This section determines the biaxial strain in the (0001) plane for which ZrS2 (CdI2 type) attains a band gap of 0.94 eV, to within 0.01 eV, using r2SCAN calculations in Quantum ESPRESSO 7.5. The crystal structures were not relaxed with the method used for the properties but, in a preceding step, with PBE+D3(BJ). Only the settings -2.4, -1.6, -0.8 and 0 % are available for the runs.

The first calculation, at 0 %, gives 0.99 eV.

With the first run at an extreme setting and its value too high, all remaining choices lay on one side. Of these, −0.8 % was taken next. Its result was 0.94 eV.

The value now agrees with the target of 0.94 eV within the tolerance, and the search is complete after two runs.